# Choosing the biaxial strain in the (001) plane at which HgH4C4N2Cl2 (C2/m) attains a required effective electron mass

This section looks for the biaxial strain in the (001) plane at which the effective electron mass of HgH4C4N2Cl2 (C2/m) comes to 1.938 mₑ (to within 0.007 mₑ). The calculations use PBE+D3(BJ) in VASP 6.6.1. Only the settings -1.6, -0.8, 0 and +0.8 % are available for calculation.

The first run, at +0.8 %, gives 2.019 mₑ.
With the first setting already at the limit of the range and its result too high, every remaining candidate lies on one side. Next in line is −0.8 %, with a result of 1.939 mₑ.
Since this is close enough to 1.938 mₑ, the search ends at this point.